Our task is to find, among 14 cadmium-doped crystals that contain nitrogen, a crystal whose maximum gap near the Fermi level is 3.983 eV, within 0.100 eV. We use r2SCAN in the unnamed code and calculate one candidate after another. Before we start, it helps to look at the distance to the site's neighbours of each candidate. These values come from earlier calculations:

<table>
<tr><th>candidate</th><th>crystal structure</th><th>defect</th><th>mean distance to neighbours (Å)</th></tr>
<tr><td>MgGa2SiN4</td><td>I-42m</td><td>Cd-doped, cell of 40 atoms</td><td>2.18</td></tr>
<tr><td>ScN</td><td>rock salt</td><td>Cd-doped, cell of 54 atoms</td><td>2.37</td></tr>
<tr><td>GaAlN2</td><td>Cm</td><td>Cd-doped, cell of 36 atoms</td><td>2.17</td></tr>
<tr><td>PtN2</td><td>Pa-3</td><td>Cd-doped, cell of 48 atoms</td><td>2.21</td></tr>
<tr><td>ScAl2GaN4</td><td>Pm</td><td>Cd-doped, cell of 32 atoms</td><td>2.18</td></tr>
<tr><td>Al2GaB2N5</td><td>R3m</td><td>Cd-doped, cell of 40 atoms</td><td>2.07</td></tr>
<tr><td>YAl4N5</td><td>C2/m</td><td>Cd-doped, cell of 60 atoms</td><td>2.29</td></tr>
<tr><td>GaN</td><td>zinc blende</td><td>Cd-doped, cell of 32 atoms</td><td>2.17</td></tr>
<tr><td>Sc2InN3</td><td>P-3m1</td><td>Cd-doped, cell of 48 atoms</td><td>2.38</td></tr>
<tr><td>Sc3In2N5</td><td>C2/m</td><td>Cd-doped, cell of 30 atoms</td><td>2.37</td></tr>
<tr><td>AlBN2</td><td>Pmc2_1</td><td>Cd-doped, cell of 32 atoms</td><td>2.10</td></tr>
<tr><td>ZnH4SeN2</td><td>P2_1</td><td>Cd-doped, cell of 32 atoms</td><td>2.33</td></tr>
<tr><td>Y3In2N5</td><td>R-3m</td><td>Cd-doped, cell of 30 atoms</td><td>2.46</td></tr>
<tr><td>AlN</td><td>wurtzite</td><td>Cd-doped, cell of 72 atoms</td><td>2.16</td></tr>
</table>

We can use a trend seen in earlier results for cadmium-doped crystals that contain nitrogen. Those with a larger distance to the site's neighbours mostly have a smaller maximum gap near the Fermi level, which tells us where to look.

We begin with Cd-doped ScAl2GaN4, and the result is 3.176 eV.

The value is below the target. We move to a smaller distance to the site's neighbours and pick Cd-doped AlBN2, with 2.10 Å, which gives 3.991 eV.

This is the one we were after, with the target of 3.983 eV met, and the search ends after two runs.